This section determines, by PET-OMat-S calculations in UPET 0.3.1, the share of Al replaced by Ga that brings the lattice parameter a of AlN (single layer) to 3.15 Å with a tolerance of 0.01 Å. The available runs are restricted to 0, 25, 50, 75 and 100 %.

The search begins at 0 %, where the value is 3.12 Å. Next is 50 %, which gives 3.17 Å. It was chosen because the first run, at an extreme of the range, gave a value below the target, so only one side of the range was left to search.

A straight line through the last two runs reaches the target at about 30 %. The nearest available setting is 25 %, which gives 3.15 Å. The target is reached to within tolerance, and the search ends.